An electron affinity of 4.5 eV, within 0.1 eV, is sought among 13 films that contain gold. The electron affinity of each candidate is obtained separately from a PBE calculation in GPAW. Values of the band gap from earlier calculations are available for all candidates and are shown below.

| candidate | crystal structure | film | band gap (eV) |
|---|---|---|---|
| CsNaAu2(110) | P4/mmm | 5.6 Å | 0.34 |
| NaAuTe(11-20) | P6_3/mmc | 9.4 Å | 1.96 |
| LaAuO2(11-20) | R-3m | 7.8 Å | 2.49 |
| KNa2AuO2(001) | Pnnm | 5.9 Å | 0.94 |
| AlAuO2(10-10) | P6_3/mmc | 7.6 Å | 0.24 |
| Sr2AgAuBi2(11-20) | P-6m2 | 4.9 Å | 0.59 |
| CrAuS2(11-20) | R-3m | 7.1 Å | 0.34 |
| GaAuTe2(11-20) | R3m | 6.8 Å | 0.26 |
| GaAuTeS(11-20) | R3m | 4.3 Å | 1.84 |
| Au2S3(010) | Fdd2 | 7.2 Å | 0.40 |
| Rb4AuIrC4(11-20) | P-3m1 | 11.0 Å | 0.51 |
| InAuTe2(11-20) | P3m1 | 6.9 Å | 0.84 |
| RbKAu2(110) | Heusler | 5.8 Å | 1.05 |

Earlier results for films that contain gold show that those with a larger band gap mostly have a smaller electron affinity, and this guides the choice of candidates.

The crystal Sr2AgAuBi2(11-20) comes first, and its electron affinity turns out to be 3.2 eV. The value is too low, which points to a smaller band gap. The next choice, AlAuO2(10-10) at 0.24 eV, yields 4.6 eV. This result lies within the tolerance, and the crystal is the one sought.